A step-by-step search among tantalum-doped crystals for a target maximum gap near the Fermi level

Here is our question. Which of 11 tantalum-doped crystals has a maximum gap near the Fermi level of 0.326 eV, within 0.040 eV? We calculate the maximum gap near the Fermi level for one candidate at a time, using rev-vdW-DF2 in VASP 6.6.1.

The next table shows one known value per candidate. It is the distance to the site's neighbours, taken from earlier calculations.

```
candidate  crystal structure                                                                defect  mean distance to neighbours (Å)
MoSe2               P6_3/mmc  Ta-doped, +3.6% biaxial strain in the (0001) plane, cell of 24 atoms                             2.59
WMoTe2SeS                 Cm                                            Ta-doped, cell of 24 atoms                             2.66
WMoSeS3                 P3m1                                            Ta-doped, cell of 24 atoms                             2.45
MoO3                  P2_1/m                                            Ta-doped, cell of 32 atoms                             1.93
WMoO6                     Pm                                            Ta-doped, cell of 32 atoms                             1.95
MoTe2               P6_3/mmc    Ta-doped, +1% biaxial strain in the (0001) plane, cell of 24 atoms                             2.77
WMoSe2S2               P-6m2                                            Ta-doped, cell of 24 atoms                             2.46
WMoTe2Se2                 Pm                                            Ta-doped, cell of 24 atoms                             2.68
WMo3Se7S                P3m1                                            Ta-doped, cell of 36 atoms                             2.52
Mo2Te2SeS               P3m1                                            Ta-doped, cell of 24 atoms                             2.62
WMo3Se8                 Pmm2                                            Ta-doped, cell of 24 atoms                             2.57
```

Earlier work on tantalum-doped crystals gives us a hint. If the distance to the site's neighbours is larger, the maximum gap near the Fermi level is mostly smaller. We follow this hint when choosing.

First we calculate Ta-doped Mo2Te2SeS. The result is 0.264 eV.

This falls short of the target. Next we look for a smaller distance to the site's neighbours. We take Ta-doped WMo3Se8, whose distance to the site's neighbours is 2.57 Å. It yields 0.711 eV.

This result is too high. So we pick a crystal with a larger distance to the site's neighbours. We choose Ta-doped MoSe2, whose distance to the site's neighbours is 2.59 Å. It gives 0.408 eV.

After three runs, the search has not found the crystal it was looking for. The search rule and the results so far both point to a distance to the site's neighbours between 2.59 Å and 2.62 Å. We checked the remaining candidates against this range. None of them falls inside it. For comparison, the closest result was 0.264 eV, for Ta-doped Mo2Te2SeS.